## Searching over biaxial strain in the (0001) plane for a target volume per atom in NiO2 (P-3m1)

For NiO2 (P-3m1) I wanted the biaxial strain in the (0001) plane at which the volume per atom reaches 10.106 Å³, within 0.010 Å³. I searched for it with PBE+D3(BJ) calculations in GPAW 26.7.0. The settings are limited to -1, -0.5, 0, +0.5 and +1 %, so any run has to use one of them.

My first run was at -1 %. It gave 9.938 Å³. The value so far is too low. Since stretching a crystal usually gives it more volume, I moved to 0 %, which gave 10.044 Å³. Following a straight line through the last two runs leads to about +0.58 %. The nearest available setting, +0.5 %, gave 10.100 Å³. Since this lies within the tolerance, no further runs were needed. The search took three runs in total.